For ZrS2 (CdI2 type), we search for the number of layers that gives a band gap of 0.87 eV within 0.01 eV. The calculations use LDA in VASP 6.6.1. A relaxation with PBE+D3(BJ) provides the crystal structures used here. Only the settings 1, 2, 3 and 4 layers are open to calculation.

The first run, at 3 layers, gives 0.83 eV.

Since the result is too low and one run does not fix the direction, a second run follows at 4 layers. It gives 0.77 eV.

The result moves away from the target. A run on the other side, at 2 layers, gives 0.87 eV.

The result meets the target within the tolerance, and the search stops after three runs.